Using PBE in VASP, I calculate the work function of 8 films with (010) faces one by one until one comes to 4.988 eV, within 0.040 eV.

Earlier calculations give the mean nearest-neighbour distance for each candidate, as listed here.

| candidate | crystal structure | film | mean nearest-neighbour distance (Å) |
|---|---|---|---|
| TiMoGe2(010) | P-6m2 | 7.6 Å | 2.58 |
| VWO4(010) | Cmmm | 13.7 Å | 1.95 |
| BaSb2(010) | C2/m | 12.9 Å | 3.13 |
| PdSi(010) | Pnma | 5.2 Å | 2.41 |
| Nb2CS(010) | Imm2 | 6.4 Å | 2.19 |
| Pt2SiGe(010) | Pmc2_1 | 18.3 Å | 2.43 |
| PdPtGe2(010) | Pmc2_1 | 18.8 Å | 2.50 |
| VNiPt(010) | Imm2 | 7.3 Å | 2.51 |

For films with (010) faces, a larger mean nearest-neighbour distance has mostly gone with a smaller work function in earlier results, and this guides my choice. My first calculation is for VNiPt(010), which gives 4.546 eV. This is too low, so I take a crystal with a smaller mean nearest-neighbour distance next: Nb2CS(010), whose mean nearest-neighbour distance is 2.19 Å. It gives 4.886 eV. By a straight line through the two latest results, the target should lie at a mean nearest-neighbour distance near 2.09 Å. The remaining crystal closest to this is VWO4(010) (1.95 Å). Its result is 5.104 eV. At this point I have to report that the search found nothing. From the rule I followed and the results collected, the mean nearest-neighbour distance of the wanted crystal should lie between 1.95 Å and 2.19 Å. No candidate still on my list has a mean nearest-neighbour distance in that range. For comparison, the closest result was Nb2CS(010)'s, 4.886 eV.